Which biaxial strain in the (001) plane gives HfO2 (P4_2/nmc) the wanted strain normal to the plane

The aim was to find the biaxial strain in the (001) plane at which the strain normal to the plane of HfO2 (P4_2/nmc) reached -0.70 %, within 0.08 %. Calculations with PBE in Quantum ESPRESSO 7.5 were used. Runs were possible only at -2, -1, +1 and +2 %.

The search started at -1 %, which gave 0.44 %. The value so far was too high. Since a crystal that is stretched in a plane usually gets thinner across it, the next run used +2 %, which gave -0.70 %. The tolerance was met at this point, and the search for -0.70 % was complete.